At which thickness of a film with (10-10) faces does the ionisation energy of AlP (wurtzite) come to 5.997 eV, within 0.004 eV? This was answered with r2SCAN+rVV10 calculations in the unnamed plane-wave code. Runs were possible only at 6.7, 10, 13.4 and 16.7 Å.

A first calculation at 16.7 Å returned 5.913 eV.

The search opened at an extreme setting. The value there was under the target, so the next run moved inward to 10 Å, which yielded 5.933 eV.

Since the last step had not gone far enough, the search continued to 6.7 Å, which gave 5.995 eV.

That met the target of 5.997 eV within the tolerance, which closed the search.